At which strain along [100] under uniaxial stress does the mean nearest-neighbour distance of Sr2HfTiO6 (P4/mmm) reach 2.1561 Å, to within 0.0008 Å? Calculations with PET-OMat-S in UPET answer this. No setting other than -1, -0.5, 0, +0.5 and +1 % can be run.

Starting at +0.5 %, the value comes out at 2.1629 Å. So far the result is too high. It is known that stretching a crystal usually moves its atoms apart. The search therefore moves to -0.5 %, which gives 2.1584 Å.

A straight line through the two latest points meets the target at roughly -1.01 %. Next is -1 %, the nearest available, giving 2.1544 Å. Closest result: -1 %, at 2.1544 Å. It is still outside the tolerance. The target of 2.1561 Å falls between the results for the neighbouring settings -1 % and -0.5 %, and a straight line between them reaches it at about -0.79 %. No setting fits.